The task is to find a crystal among 8 films with (001) faces that contain oxygen whose electron affinity is 3.25 eV. A deviation of 0.09 eV is allowed. We calculate one candidate after another with RPBE in SIESTA. The atomic positions and cells had already been relaxed with PBE. Previous calculations provide the band gap for all candidates. They are listed in the following table.

| candidate | crystal structure | film | band gap (eV) |
|---|---|---|---|
| ScTaO4(001) | P2/c | 7.7 Å | 2.995 |
| MoPbO4(001) | I4_1/a | 9.2 Å | 2.663 |
| MgTi2O5(001) | Cmcm | 10.1 Å | 2.162 |
| HfSiO4(001) | I4_1/a | 7.9 Å | 4.562 |
| HfO2(001) | P2_1/c | 10.5 Å | 4.357 |
| SrZrO3(001) | Pnma | 8.7 Å | 3.502 |
| ScAlO3(001) | C2/m | 12.8 Å | 3.834 |
| Ag2CO3(001) | P2_1/m | 15.0 Å | 0.890 |

For films with (001) faces that contain oxygen, earlier results link two properties. A larger band gap mostly comes with a smaller electron affinity. We pick candidates with this in mind.

1. The first candidate is HfSiO4(001). Its electron affinity comes out as 2.63 eV.
2. This is too low. So we pick a crystal with a smaller band gap: ScAlO3(001), with 3.834 eV. It gives 1.96 eV.
3. ScAlO3(001) did not behave as the rule of thumb predicts. Its result moved away from the target. The band gap is only a rough guide. We go on. We are below the target. Next is MoPbO4(001), with a smaller band gap of 2.663 eV. Its result is 4.23 eV.
4. A straight line through the last two results puts the target at a band gap of about 3.169 eV. Of the remaining candidates, ScTaO4(001) comes nearest, with 2.995 eV. It gives 3.19 eV.

This crystal meets the tolerance. The search ends after four runs.